Worked solution: matching the band gap of Na2O (antifluorite) by choice of pressure

Problem: at which pressure does the band gap of Na2O (antifluorite) reach 2.29 eV, within 0.04 eV? I answer this with WC calculations in FLEUR MaX-R8.1. The structures used here had already been relaxed with PBEsol. I can only carry out calculations at 0, 5, 10 and 15 GPa and at no other setting.

At 0 GPa I obtain 1.96 eV. Starting from the extreme setting gave a value that is too low, so I move inward to 5 GPa. The result is 2.29 eV. With this I have met the target of 2.29 eV after two runs.